Biaxial strain in the (0001) plane as a means to set the density of ZnS (R3m)

The target is a density of 4.19 g/cm³ ± 0.01 g/cm³ for ZnS (R3m). The required biaxial strain in the (0001) plane is found from AM05+U runs in VASP. The accessible settings are restricted to -0.8, 0, +0.8 and +1.6 %.

A first calculation at 0 % yields 4.28 g/cm³.

The value is too high. Since stretching a crystal usually lowers its density, the next setting is +0.8 %, which gives 4.23 g/cm³.

The last two results, joined by a straight line, meet the target near +1.44 %. At +1.6 %, the closest available setting, the value is 4.18 g/cm³.

This is within tolerance, and the search ends.